### Finding a crystal with a set minimum direct gap among crystals of three elements

The question is which of 12 crystals of three elements reaches a minimum direct gap of 4.245 eV, within 0.100 eV. We answer it by calculating one candidate after the other with G0W0@PBE in ABINIT. The crystal structures used here had been relaxed beforehand with PBEsol. Before any calculation, we already know the mean atomic mass of each candidate, as listed below.

```
candidate     structure  mean atomic mass (u)
Al2SbP             P3m1                 51.67
ScTaO4             Cmmm                 48.32
Cd3Te2S            P3m1                104.08
YGaN2             P-4m2                 46.66
TlBiBr4            Cmmm                122.16
SrTiO3             P4mm                 36.70
CaMgGe     half-Heusler                 45.67
YTaO4             P-4m2                 55.64
Mg2ZnO3           P-3m1                 27.00
Al2GaN3            P3m1                 27.62
AlBN2             P-4m2                 16.45
SnPbO3             Amm2                 74.78
```

For crystals of three elements, earlier results suggest that mean atomic mass and minimum direct gap mostly move in opposite directions. A candidate with a higher mean atomic mass is therefore likely to have a smaller minimum direct gap, and we choose accordingly. The first candidate is Cd3Te2S, and its minimum direct gap comes out as 0.769 eV. The result is below the target. We therefore try Al2GaN3, with a lower mean atomic mass of 27.62 u, and obtain 4.213 eV. That is close enough to the target of 4.245 eV, so this crystal is our answer.